We sought, among 15 films that contain lead, one with an electron affinity of 1.6 eV, within 0.1 eV. The electron affinity was calculated for one candidate at a time, using LAK in VASP. Each structure had been relaxed with r2SCAN before the present calculations. As a starting point, the following table gives the band gap of each candidate from earlier calculations.

```
candidate,crystal structure,film,band gap (eV)
PbHBrO(100),Pnma,3.6 Å,3.054
PbSO3(010),P2_1/m,8.1 Å,2.823
SnPbTe2(110),P4/mmm,12.7 Å,0.735
Pb2TeS(11-20),R-3m,8.9 Å,1.504
PbF2(010),Pnma,9.6 Å,4.746
Pb3TeSe2(001),Immm,19.8 Å,0.733
PbS(001),rock salt,11.8 Å,2.059
Sn4PbTe4Se(100),I4/mmm,8.8 Å,0.634
Cd4PbS5(010),C2/m,7.8 Å,1.296
Pb3Se2S(11-20),P-3m1,8.5 Å,1.579
SnPbTeSe(100),P4/nmm,8.8 Å,0.786
Cd2Pb3Se5(010),C2/m,12.0 Å,1.509
PbSbS2Br(100),C2/m,20.5 Å,1.084
Li2GePbS4(100),I-42m,16.2 Å,2.343
HgPbS2(11-20),R3m,4.1 Å,2.313
```

Guided by earlier results for films that contain lead, candidates were chosen on the basis that a larger band gap mostly goes with a smaller electron affinity among them.

1. With SnPbTe2(110) as the first candidate, the electron affinity is 3.4 eV.
2. Next, PbSO3(010) was chosen for its larger band gap of 2.823 eV, since the previous value was too high. It yields 3.4 eV.
3. Being too high, the value calls for a larger band gap. For PbF2(010), with 4.746 eV, the result is 1.6 eV.

Accordingly, this is the crystal being sought, found after three runs.